# Mean nearest-neighbour distance of ScAlCl6 (R-3) as a function of share of Cl replaced by Br

Runs with PBE in VASP are used to find the share of Cl replaced by Br at which ScAlCl6 (R-3) reaches a mean nearest-neighbour distance of 2.47 Å. A deviation of up to 0.01 Å is accepted. The settings available for runs are 0, 33.3, 66.7, 83.3 and 100 %, and no others.

We start at 0 %. The result is 2.37 Å. The first run at an extreme setting gave a value that was too low. This leaves settings on one side only. We therefore try 33.3 %. The result is 2.42 Å. The last two runs, joined by a straight line, hit the target near 67 %. The closest available setting is 66.7 %, which gives 2.47 Å. The target of 2.47 Å is reached at 66.7 %, where the value is 2.47 Å.